### Which pressure gives BiVO4 (I4_1/amd) the wanted lattice parameter c

To find the pressure that gives BiVO4 (I4_1/amd) a lattice parameter c of 6.42 Å within 0.01 Å, I ran PBEsol calculations in VASP. Runs are possible only at 0, 3, 6, 9 and 12 GPa.

At 12 GPa, the first run gives 6.31 Å. The value so far is too low. Since pressure usually shortens the lattice parameters, the next run was 6 GPa, which gave 6.36 Å. From a straight line through the last two points, the target falls at about -1.2 GPa. At 0 GPa, the nearest setting, the result is 6.41 Å. That is close enough to 6.42 Å, so no further runs are needed.